Goal: among 12 crystals that contain aluminium, one with a maximum zone-centre phonon frequency without LO shift of 663.68 cm⁻¹, within 20.00 cm⁻¹. The maximum zone-centre phonon frequency without LO shift is calculated per candidate with PET-MAD-S 1.6 in UPET 0.3.1.

The following table gives the mean nearest-neighbour distance of the candidates, taken from earlier calculations.

| candidate | mean nearest-neighbour distance (Å) |
|---|---|
| NbAl2Ru3 (P-3m1) | 2.610 |
| AlAsPN (R3m) | 2.075 |
| Ti2Al10W3Mo (P4mm) | 2.692 |
| AlInAsN (Pmm2) | 2.151 |
| AlGa2In3N6 (Cm) | 1.985 |
| Al8GaInP10 (Cm) | 2.374 |
| Al2In4As5P (P3m1) | 2.523 |
| Al4GaBN6 (Cm) | 1.788 |
| Al4GaP5 (I-4) | 2.368 |
| NbAl6W (P4/mmm) | 2.693 |
| AlGa3As4N8 (P-4) | 1.903 |
| LaAl2GaSb4 (Cm) | 2.710 |

Earlier results for crystals that contain aluminium show that those with a larger mean nearest-neighbour distance mostly have a lower maximum zone-centre phonon frequency without LO shift. This guides the choice of the next candidate.

We start with AlGa3As4N8 and obtain a maximum zone-centre phonon frequency without LO shift of 855.32 cm⁻¹. The result exceeds the target. We pick a crystal with a larger mean nearest-neighbour distance, AlInAsN at 2.151 Å, and obtain 558.16 cm⁻¹. A straight line through the last two results puts the target at a mean nearest-neighbour distance of about 2.063 Å. Of those left, AlAsPN comes nearest (2.075 Å), and it gives 650.57 cm⁻¹. This crystal meets the target of 663.68 cm⁻¹, and the search stops here.